The target is a basal-plane lattice thermal conductivity at 300 K of 41 W/(m K) for GeO2 (rutile), with a tolerance of 1 W/(m K). The setting varied is the biaxial strain in the (001) plane. Each run uses PET-OMAD-S in UPET. Calculations are available only at -1.6, -0.8, 0, +0.8 and +1.6 %.

The first run is at 0 %. It gives 34 W/(m K).

The target is higher than this. To learn which way to go, a second run is made at -0.8 %. It yields 38 W/(m K).

A linear estimate from the last two runs puts the target near -1.40 %. The closest setting that can be used is -1.6 %. The run there gives 41 W/(m K).

This is within the tolerance. The search ends here.